AlAgS2 (P3m1): biaxial strain in the (0001) plane required for a target mean nearest-neighbour distance

For AlAgS2 (P3m1), the aim is a mean nearest-neighbour distance of 2.388 Å, within 0.003 Å, by adjusting the biaxial strain in the (0001) plane. Each run is calculated with WC in ABINIT 10.8.3. Runs could be performed at -3, -1.5, 0, +1.5 and +3 % and at no other settings.

Starting at 0 %, the result is 2.401 Å. It is known that stretching a crystal usually moves its atoms apart. As the current value is too high, the next run uses −1.5 % and gives 2.388 Å. This is close enough to the target, and two runs suffice.